Co8SiGe3 (P-6m2): volume per atom as a function of pressure

The aim was to find the pressure at which the volume per atom of Co8SiGe3 (P-6m2) reached 10.637 Å³, within 0.020 Å³. This was determined by calculations with r2SCAN in VASP 6.6.1. The calculations were restricted to 0, 2.5, 5 and 7.5 GPa, and no other settings were available.

Starting at 2.5 GPa, the calculation gave a value of 10.858 Å³. The current value was too high, and because pressure lowers the volume per atom, the search turned to the side this implied. At 5 GPa the result was 10.750 Å³.

The last two results, joined by a straight line, pointed to roughly 7.6 GPa. Since 7.5 GPa was the nearest available setting, the run was made there, giving 10.647 Å³. The value was within the tolerance, so the search concluded after three runs.

The runs were made in the order shown in the table below.

```
pressure (GPa)  volume per atom (Å³)
2.5                           10.858
5                             10.750
7.5                           10.647
```